# Pressure as a route to a target density in ThB12 (Fm-3m)

Calculations with r2SCAN+rVV10 in VASP serve to find the pressure that brings the density of ThB12 (Fm-3m) to 5.544 g/cm³, to within 0.010 g/cm³. Calculations are available only at 0, 2.5, 5 and 10 GPa, so the answer must be chosen from these settings.

At 0 GPa, the starting point, the result is 5.487 g/cm³.

Because pressure raises the density, a value that is too low calls for a move to 2.5 GPa. That setting gives 5.544 g/cm³.

This agrees with the target of 5.544 g/cm³ within the tolerance, so the search ends after two runs.